This section describes a search for the biaxial strain in the (001) plane that brings the density of NaMgAs (P4/nmm) to 3.00 g/cm³, with a tolerance of 0.01 g/cm³. All runs use PET-OMAD-S in UPET. Only the settings -2.25, -1.5, -0.75 and 0 % are available for runs.

The first run is made at 0 % and gives 2.97 g/cm³.
Because stretching a crystal usually lowers its density and the current value is too low, -0.75 % is chosen for the next run. It yields 3.00 g/cm³.
This result is accepted as within the tolerance, and the search is concluded.